### Finding the strain along [0001] under uniaxial stress that gives InAlN2 (R-3m) a chosen band gap

Using G0W0@PBEsol in VASP, I searched for the strain along [0001] under uniaxial stress at which InAlN2 (R-3m) has a band gap of 2.988 eV, with a tolerance of 0.020 eV. The crystal structures had already been relaxed with LDA before these calculations were done. The calculations were limited to the settings 0, +0.75, +1.5 and +2.25 %. Any answer therefore refers to one of these values rather than to a point in between.

I started at 0 %, which gives 3.174 eV. The first run used the setting at one end of the available range, and the value it gave was too high. This meant that only the settings on one side of it were left to try, so the next run used +0.75 %, which gave 3.110 eV. A straight line through the last two runs reaches the target at about +2.18 %. The nearest available setting is +2.25 %, which gives 2.867 eV. A linear estimate based on the last two runs gives about +1.50 %. The nearest available setting is +1.5 %, and there the result is 2.994 eV. This is close enough to 2.988 eV to meet the tolerance, and so the search ended.